CaS (rock salt): the pressure is sought at which the band gap equals 2.21 eV within 0.01 eV. Runs use PBE+D3 in VASP. The available settings are limited to 0, 1, 2 and 3 GPa.

Starting at 0 GPa, the calculation gives 2.33 eV. Run one sat at the edge of the available settings and came out too high. With one side left to search, 2 GPa is next. Result: 2.25 eV. By a linear estimate the target lies at about 3.0 GPa. The next run is at the nearest available setting, 3 GPa: 2.21 eV. The target was 2.21 eV. This result is within tolerance, and the search stops here.

The table gives every run in chronological order.

```
pressure (GPa)  band gap (eV)
0                        2.33
2                        2.25
3                        2.21
```